The volume per atom of crystals of space group R3c and the choice of a crystal

The search covers 16 crystals of space group R3c, with a volume per atom of 34.8 Å³, within 0.8 Å³, as the aim. One candidate at a time is calculated with PET-OMat-S in UPET.

The candidates and their known mean atomic mass are these:

```
candidate	mean atomic mass (u)
TlNiO3	62.21
AlGaS3	38.58
MgSiO3	20.08
Ag3PS3	64.39
CrInO3	42.96
AlBiO3	56.79
RuBiO3	71.61
KGaBr3	69.71
ZnSiS3	37.93
HfZnO3	58.37
AlInO3	37.96
VCrO3	30.19
KHgBr3	95.88
TiGaO3	33.12
MgZrO3	32.71
ScGaO3	32.54
```

Among crystals of space group R3c, a higher mean atomic mass has mostly come with a larger volume per atom in earlier results, which guides the selection.

First, Ag3PS3 is calculated, giving 22.1 Å³.

This result is too low, so a crystal with a higher mean atomic mass is taken next: KHgBr3, with a mean atomic mass of 95.88 u. It gives 34.5 Å³.

With 34.5 Å³, KHgBr3 meets the target of 34.8 Å³ after two runs.